Screening films with (11-20) faces for a target electron affinity

The task is to find, among 16 films with (11-20) faces, a crystal whose electron affinity is 2.11 eV within 0.10 eV. We use PBE in CP2K 2026.2 and calculate one candidate after the other. Earlier calculations give the mean nearest-neighbour distance of each candidate, listed in the table below.

| candidate | crystal structure | film | mean nearest-neighbour distance (Å) |
|---|---|---|---|
| CdZnS2(11-20) | R3m | 6.0 Å | 2.3609 |
| KLuF4(11-20) | R-3m | 3.9 Å | 2.2055 |
| Al2GaAs2P(11-20) | P3m1 | 4.0 Å | 2.3709 |
| SnPbSe2(11-20) | R-3m | 8.7 Å | 2.8378 |
| Ag2BrCl(11-20) | R-3m | 6.1 Å | 2.7924 |
| Cd2SeS(11-20) | R3m | 8.6 Å | 2.5516 |
| AlBPN(11-20) | P3m1 | 9.5 Å | 1.7257 |
| ZnSnAsP(11-20) | R3m | 4.1 Å | 2.4495 |
| CaCd2As2(11-20) | P-3m1 | 6.7 Å | 2.7786 |
| SiGe2Pb(11-20) | R3m | 4.2 Å | 2.4978 |
| GaInAs2(11-20) | R3m | 4.2 Å | 2.4960 |
| LaCuO2(11-20) | R-3m | 3.9 Å | 1.9232 |
| GaInAsP(11-20) | R3m | 4.1 Å | 2.4237 |
| LaLuO3(11-20) | – | 8 Å, La at the surface | 2.1943 |
| SiGeSn3C3(11-20) | R3m | 3.6 Å | 1.9379 |
| ScAlN2(11-20) | R3m | 11.5 Å | 1.9308 |

Earlier results for films with (11-20) faces show that those with a larger mean nearest-neighbour distance mostly have a larger electron affinity. We use this to guide the choice. The first candidate is Ag2BrCl(11-20), and its electron affinity comes out as 4.85 eV. The value is too high, so we choose ScAlN2(11-20), which has a smaller mean nearest-neighbour distance of 1.9308 Å. The calculation gives 2.14 eV. We are within the tolerance now, so the search stops here with this crystal after two runs.